Which of 10 crystals of the Cu3Au type has a bulk modulus of 146 GPa, within 6 GPa? The bulk modulus is calculated with LDA in GPAW 26.7.0, one candidate at a time.

The table lists the mean nearest-neighbour distance of each candidate, taken from earlier calculations.

| candidate | mean nearest-neighbour distance (Å) |
|---|---|
| SrBi3 | 3.49 |
| ScPd3 | 2.76 |
| AgPt3 | 2.76 |
| TiRh3 | 2.67 |
| YPd3 | 2.84 |
| VRh3 | 2.64 |
| Ni3Ru | 2.48 |
| LaPd3 | 2.91 |
| TaRh3 | 2.70 |
| Al3Co | 2.64 |

Among crystals of the Cu3Au type, a larger mean nearest-neighbour distance has mostly gone with a lower bulk modulus in earlier results. The choice of candidates follows this.

The first candidate is ScPd3. Its bulk modulus comes out as 187 GPa.

To bring the value down, a candidate with a larger mean nearest-neighbour distance is taken: LaPd3, at 2.91 Å. The result is 144 GPa.

This crystal fulfils the condition. The search ends after two runs.